A hunt through crystals that contain lead for a given mean nearest-neighbour distance

There are 12 crystals that contain lead to choose from. We want one with a mean nearest-neighbour distance of 2.11 Å, give or take 0.03 Å. Each candidate is calculated in turn with PBEsol in ABINIT 10.8.3.

One property is known from the start: the mean atomic mass. The table lists it for every candidate.

```
candidate      structure  mean atomic mass (u)
Rb2PbClF6          Fm-3m                  52.8
Sr2HfPbO6         P4/mmm                  65.7
Si11Pb              P3m1                  43.0
SiGe2Pb3            P3m1                 132.5
Pb2SO               Pmma                 115.6
MoSnPbO6            P312                  57.5
TiPbSeO2            P4mm                  73.2
CsPbICl2          P4/mmm                 107.6
Ag2Pb       antifluorite                 141.0
TiPbSO2             P4mm                  63.8
MgPbSeS             Pmm2                  85.6
Cs2PbI3Cl3           R3m                 106.7
```

Among crystals that contain lead, a higher mean atomic mass mostly goes with a larger mean nearest-neighbour distance, according to earlier results. The search uses this to pick the next candidate. The search begins with MoSnPbO6. The calculation gives 2.01 Å. That falls short. Next is Sr2HfPbO6, whose mean atomic mass is higher at 65.7 u. The calculation yields 2.23 Å. Draw a straight line through the last two points. It reaches the target at a mean atomic mass of roughly 61.2 u. TiPbSO2, at 63.8 u, is the closest match left. It gives 2.13 Å. That matches the target of 2.11 Å. The search ends here, after three runs.